### Screening point defects in crystals that contain oxygen for a given change in volume per atom

Among 15 point defects in crystals that contain oxygen, one with a change in volume per atom of 3.12 %, within 0.30 %, is sought. Calculations use HSE06 in the unnamed code, for one candidate at a time.

Earlier calculations give the distance to the site's neighbours of each candidate. The table lists these values.

| candidate | crystal structure | defect | mean distance to neighbours (Å) |
|---|---|---|---|
| NbGaO4 | P2/c | V-doped, cell of 48 atoms | 1.9082 |
| In2Si2O7 | C2/m | Hg-doped, cell of 33 atoms | 2.3001 |
| LaNiO3 | R-3c | Br-doped, cell of 40 atoms | 2.2417 |
| Bi2TeO2 | I4/mmm | 25% Sb | 2.1290 |
| BaTiO3 | R3m | Si-doped, cell of 35 atoms | 2.4285 |
| MgAl2O4 | Cmcm | Zn-doped, cell of 70 atoms | 2.0479 |
| Ba3TiTa2O9 | P-3m1 | N-doped, cell of 45 atoms | 1.9751 |
| CaVO2 | C2/m | Ti-doped, cell of 32 atoms | 2.2127 |
| MgTa2O6 | P4_2/mnm | P-doped, cell of 36 atoms | 2.3874 |
| TiO2 | P4_2/mnm | Se-doped, cell of 48 atoms | 2.4196 |
| SiO2 | Ibam | Se-doped, cell of 54 atoms | 2.2124 |
| Al4CO4 | Cmc2_1 | 12.5% Pb | 2.2974 |
| Ti2O | CdI2 type | N-doped, cell of 27 atoms | 2.0858 |
| NbInO4 | P2/c | Zn-doped, cell of 24 atoms | 2.1302 |
| BaNb4O6 | P4/mmm | Sb-doped, cell of 33 atoms | 2.2279 |

The choice follows a trend seen in earlier results for point defects in crystals that contain oxygen. Those with a larger distance to the site's neighbours mostly have a larger change in volume per atom. The first candidate is Br-doped LaNiO3. Its change in volume per atom comes out at 5.21 %. Too high. The next candidate should have a smaller distance to the site's neighbours. Bi2TeO2 with 25% Sb, at 2.1290 Å, gives -0.68 %. The last two results define a straight line. It meets the target at a distance to the site's neighbours of about 2.2017 Å. Se-doped SiO2, at 2.2124 Å, is nearest among those left. It yields 2.92 %. This crystal meets the target of 3.12 %. No more candidates need testing.